Zr (hcp): setting the Debye temperature by pressure

Using Quantum ESPRESSO with PBEsol, we look for the pressure at which the Debye temperature of Zr (hcp) comes to 256.78 K, to within 0.70 K. Sampling is restricted to 0, 1.5, 3 and 4.5 GPa, with nothing in between.

Starting at 4.5 GPa yields 243.20 K. A first run at the outermost setting fell short, giving a value that was too low. Settings on the opposite side are all that remain. At 1.5 GPa, the result is 253.54 K.

Following a straight line through the last two runs leads to about 0.6 GPa. At 0 GPa, nearest to that, the result is 256.98 K. The target of 256.78 K is met within the tolerance, and the search is complete after three runs.